The objective was a lattice parameter a of 8.397 Å (tolerance 0.007 Å) for ZnGa4CdO8 (F-43m), adjusted through the pressure. Runs were done in VASP with PBEsol. Only the settings 0, 2.5, 5, 7.5 and 10 GPa were available for runs.

The first run, at 0 GPa, gave 8.503 Å. The last result was too high. The next setting, 2.5 GPa, was chosen on the side indicated by the fact that pressure usually shortens the lattice parameters. It gave 8.465 Å.

A linear estimate from the last two results put the target at about 7.0 GPa. The run was made at 7.5 GPa, the closest setting, and gave 8.395 Å. This was within the tolerance, and the search ended after three runs.